Finding the right effective electron mass among crystals that contain antimony

We looked among 15 crystals that contain antimony for one whose effective electron mass came to 0.65 mₑ, within 0.03 mₑ, calculating one candidate after another with mBJ in VASP. The structures used here had first been relaxed with PBE. The table below shows the minimum direct gap for every candidate, taken from earlier calculations.

| candidate | minimum direct gap (eV) |
|---|---|
| Ga4SbAs2P (Pm) | 0.55 |
| TaSbO5 (C2/m) | 2.99 |
| K2AgSb (Cmcm) | 2.05 |
| Al5Sb2As2P (Cm) | 1.54 |
| K2CuSb (Cmcm) | 1.87 |
| PbSbAsO6 (P312) | 3.60 |
| Ga6SbAs4P (R3) | 1.08 |
| Al3SbAs2 (P3m1) | 1.31 |
| Al2InSbAs2 (Imm2) | 0.98 |
| Al6SbAs4P (R3) | 2.16 |
| AlGa2SbP2 (P3m1) | 0.48 |
| TaSbO5 (I4mm) | 3.36 |
| PbBiSbO6 (P312) | 2.09 |
| Li16Sb2N8O (R-3) | 3.67 |
| CsSbH2O4 (P2_1) | 4.97 |

For crystals that contain antimony, earlier results suggested that a larger minimum direct gap usually meant a larger effective electron mass, so the search followed that lead.

The calculation for TaSbO5 (C2/m), the first candidate, gave 0.42 mₑ. The result fell short, so a crystal with a larger minimum direct gap came next. PbSbAsO6, at 3.60 eV, gave 0.44 mₑ. Too low, and the search moved to a larger minimum direct gap, choosing CsSbH2O4 (4.97 eV), which gave 1.03 mₑ. A straight line through the last two results put the target at a minimum direct gap of about 4.09 eV. Of the remaining candidates, Li16Sb2N8O came nearest, with 3.67 eV, and it gave 0.57 mₑ. Here the trail went cold. The wanted crystal, going by the results and the rule that had shaped the search, needed a minimum direct gap between 3.67 eV and 4.97 eV. Every candidate still waiting to be tried fell outside those bounds. Of all the crystals computed, Li16Sb2N8O's value of 0.57 mₑ had been the closest.